Which of the films with (110) faces had the surface energy we wanted

The search ran over 13 films with (110) faces, looking for a surface energy of 0.71 J/m² within 0.08 J/m². Candidates were calculated one after another with PET-MAD-S 1.6+D3(BJ) in UPET 0.3.1.

From earlier calculations we already had the mean nearest-neighbour distance of each candidate, listed below.

| candidate | crystal structure | film | mean nearest-neighbour distance (Å) |
|---|---|---|---|
| InP(110) | zinc blende | 4.2 Å | 2.49 |
| Ba2MgSO6(110) | Fm-3m | 5.5 Å | 1.91 |
| CdS(110) | zinc blende | 12.6 Å | 2.49 |
| CdSnAs2(110) | I-42d | 4.3 Å | 2.55 |
| LaSO(110) | Cmce | 5.4 Å | 2.15 |
| GaSb(110) | zinc blende | 8.8 Å | 2.63 |
| TiO2(110) | P4_2/mnm | 9.7 Å | 1.88 |
| SrB6(110) | Pm-3m | 11.8 Å | 1.86 |
| ZnTe(110) | zinc blende | 15.3 Å | 2.60 |
| YScInN3(110) | I4mm | 9.5 Å | 2.25 |
| NbNO(110) | I4_1md | 5.6 Å | 1.88 |
| GaCuSe2(110) | I-42d | 5.9 Å | 2.35 |
| NbP(110) | I4_1md | 7.0 Å | 2.45 |

For films with (110) faces, earlier results suggested that when the mean nearest-neighbour distance was larger, the surface energy was mostly lower. That steered the choice. We picked NbP(110) to start with, and it came out at 2.63 J/m². That was too high, so the next crystal had a larger mean nearest-neighbour distance. It was GaSb(110), with 2.63 Å, and it gave 0.69 J/m². So this crystal was the one, and the search ended.